Which of 10 crystals of the NiAs type has a volume per atom of 13.68 Å³, within 0.60 Å³? We answer this one candidate at a time. Each calculation uses AM05 in SIESTA.

For every candidate, the mean atomic mass is already known. It is listed below.

```
candidate,mean atomic mass (u)
CdSe,96
NiP,45
NiAs,67
CoP,45
PtSb,158
NiSb,90
CoSb,90
PbTe,167
MgTe,76
AuSn,158
```

For crystals of the NiAs type, mean atomic masses and volumes per atom mostly rise together in earlier results. So a higher mean atomic mass points to a larger volume per atom. The choice follows this rule. The first calculation is for CoP. It yields 11.57 Å³. Too low. The next candidate needs a higher mean atomic mass. We take NiAs, at 67 u. The result is 13.98 Å³. This matches the target of 13.68 Å³. The crystal sought is found after two runs.